### Locating the strain along [010] under uniaxial stress at which Al4SbAsP2 (Pmm2) reaches a target uniaxial stress

Calculations with PBEsol in VASP 6.6.1 determine at which strain along [010] under uniaxial stress the uniaxial stress of Al4SbAsP2 (Pmm2) comes to 1.103 GPa within 0.200 GPa. The available settings are limited to -2, -1, +1 and +2 %.

A first run at −2 % gives a value of −2.208 GPa. We know that more stretching needs more tensile stress. As the present value is too low, the search continues with +1 % and obtains 1.028 GPa. This value is within the tolerance, which ends the search.